Locating a chosen change in volume per atom among cadmium-doped crystals

Among 9 cadmium-doped crystals, we look for one whose change in volume per atom comes to -1.496 %, allowing 0.100 %. The change in volume per atom is obtained with PET-MAD-S 1.6 in UPET, candidate by candidate.

Values of the distance to the site's neighbours, known from earlier calculations, are available for all candidates and are gathered below.

| candidate | crystal structure | defect | mean distance to neighbours (Å) |
|---|---|---|---|
| TiAl6Pt2 | I4/mmm | Cd-doped, cell of 36 atoms | 2.6647 |
| SrCuH3 | cubic perovskite | Cd-doped, cell of 40 atoms | 2.0481 |
| KNaLi6Pb2O8 | P1 | Cd-doped, cell of 36 atoms | 2.1709 |
| Li4Zn4As3P | P-43m | Cd-doped, cell of 24 atoms | 2.6384 |
| Li3Mg2 | P3m1 | Cd-doped, cell of 40 atoms | 3.0301 |
| GaAlSb2 | R3m | Cd-doped, cell of 28 atoms | 2.7749 |
| NaNbO3 | R3c | Cd-doped, cell of 40 atoms | 2.4140 |
| AlGa7Pt4 | P-43m | Cd-doped, cell of 48 atoms | 2.7309 |
| InHgPt | P3m1 | Cd-doped, cell of 36 atoms | 2.8464 |

Previous results for cadmium-doped crystals indicate that a larger distance to the site's neighbours mostly comes with a smaller change in volume per atom. Candidates are chosen with this in mind.

1. The search starts with Cd-doped GaAlSb2. Its change in volume per atom is 1.090 %.
2. The result lies above the target. The next candidate therefore has a larger distance to the site's neighbours, namely Cd-doped Li3Mg2 at 3.0301 Å, and gives -1.555 %.

Since this falls within the tolerance, the search is complete and this crystal is the answer.